**Searching crystals that contain aluminium for a wanted mean nearest-neighbour distance**

Among 8 crystals that contain aluminium, we look for a mean nearest-neighbour distance of 2.592 Å. Anything within 0.030 Å will do. The mean nearest-neighbour distance comes from LAK calculations in VASP 6.6.1, done for one candidate after another.

Below is the known mean atomic mass of each candidate.

```
candidate          mean atomic mass (u)
VAl (WC type)                        39
Na2AlBC2 (P-6m2)                     18
GaAl3N4 (P-4m2)                      26
AlInP2 (Pmn2_1)                      51
AlP (zinc blende)                    29
Al3W2 (I4/mmm)                       90
AlInB2O6 (R-3)                       26
GaAlN2 (Pmn2_1)                      31
```

Among crystals that contain aluminium, a higher mean atomic mass mostly goes with a larger mean nearest-neighbour distance. This guides our choice. We start with AlInB2O6. The result is 1.517 Å. Since the value is too low, a crystal with a higher mean atomic mass is chosen next. This is Al3W2, with 90 u, and it gives 2.631 Å. Too high, so the next pick has a lower mean atomic mass. That is AlInP2, at 51 u, and it comes out at 2.423 Å. After three runs, the search stops here. The results so far and the search rule point to a mean atomic mass between 51 u and 90 u. None of the untried candidates has a value in that range. The closest result was that of Al3W2, at 2.631 Å.